This section determines the thickness of a film with (100) faces that brings the work function of VO2 (P4_2/mnm) to 5.801 eV, to within 0.010 eV, using PBE as implemented in GPAW 26.7.0. Calculations are available only at the settings 4.6, 6.9, 9.2 and 11.5 Å.

A first calculation at 4.6 Å gives a value of 5.496 eV. The result of the first run, made at an end of the range, is too low. Only settings on one side are left, and 6.9 Å comes next, giving 5.764 eV.

The value moved toward the target without reaching it. Continuing in the same direction, a run at 9.2 Å gives 5.775 eV. The last step went in the right direction but not far enough, so the next run is made further on, at 11.5 Å. It gives 5.804 eV. The target is met at 11.5 Å, where the calculation gives 5.804 eV. This took four runs.

Each run mentioned above appears in the table below, listed in the order of its calculation.

```
thickness (Å),work function (eV)
4.6,5.496
6.9,5.764
9.2,5.775
11.5,5.804
```